We want the biaxial strain in the (001) plane at which Nb3Si (Pm-3n) has a density of 7.888 g/cm³, give or take 0.010 g/cm³. The runs below use OFR2 in VASP 6.6.1. The settings available are -2.25, -1.5, -0.75 and 0 %. No other values can be run.

Starting at 0 %, the run gives 7.820 g/cm³. At this point the result is too low. The physics helps here: stretching a crystal usually lowers its density. So -1.5 % is the sensible next step, and it returns 7.952 g/cm³. From the last two results, a straight line hits the target at roughly -0.77 %. The nearest setting, -0.75 %, gives 7.887 g/cm³. That is within the tolerance, so the search stops here.